At which number of layers does the band gap of WSeS (P-3m1) reach 1.73 eV, within 0.04 eV? This is answered by calculations with LDA in GPAW. Lattice and atomic positions were taken from an earlier relaxation carried out with r2SCAN+D3(BJ). Calculations are available only at the following settings: 1, 2, 3 and 4 layers.

Starting at 3 layers, the result is 0.93 eV. The result falls short of the target. With only one run the direction is unclear, so 2 layers is tried as a second point and gives 1.12 eV.

The change was in the right sense but too small. A run further along, at 1 layer, returns 1.73 eV. The deviation from the target is now within the tolerance. The search therefore ends after three runs.